# Search over share of Hf replaced by Zr for the target mean nearest-neighbour distance of HfSe2 (CdI2 type)

Target: a mean nearest-neighbour distance of 2.6707 Å for HfSe2 (CdI2 type), tolerance 0.0005 Å. Variable: share of Hf replaced by Zr. Calculations: PBE+D3(BJ) in the unnamed plane-wave code. Calculations can be carried out for 0, 33.3, 66.7 and 100 % only, and at no other setting.

The first run, at 100 %, gives 2.6846 Å. Result of the first run, made at an extreme setting: too high. This leaves settings on one side only. 66.7 % is run next and gives 2.6722 Å. Continuing in the same direction, the run at 33.3 % gives 2.6709 Å. This satisfies the tolerance, so no further runs are needed. Total: three runs.